# Finding the share of Ge replaced by Si that gives Ni2PdPtGe4 (Pm) a chosen shear modulus

Problem: find the share of Ge replaced by Si for which the calculated shear modulus of Ni2PdPtGe4 (Pm) lies within 1.0 GPa of 66.5 GPa. Method: MACE-MPA-0, in MACE. Only the following settings are available for runs: 0, 25, 50 and 75 %.

The first run, at 50 %, gives 57.2 GPa.

This is too low, and one run cannot tell us which way to go. A second run at 25 % gives 48.0 GPa.

If the value changes linearly, the target lies at about 75 %. So we take 75 %, the nearest setting, and find 67.1 GPa.

This result is close enough to the target of 66.5 GPa, and we stop here after three runs.